**Tuning the lattice parameter b of HfTi3O8 (Cm) by pressure**

Goal: a lattice parameter b of 3.67 Å for HfTi3O8 (Cm), within 0.01 Å, by choice of pressure. The runs are done with MACE-MPA-0 in MACE 0.3.16. The calculations can be set up for the following settings and no others: 0, 5, 10 and 20 GPa.

A first run at 0 GPa returns 3.87 Å. So far the result is too high. We know that pressure usually shortens the lattice parameters. This points to 10 GPa as the next setting, which gives 3.82 Å.

Still on the same side of the target, we go on to 20 GPa. This gives 3.67 Å. The value is close enough to the target, so the search ends after three runs.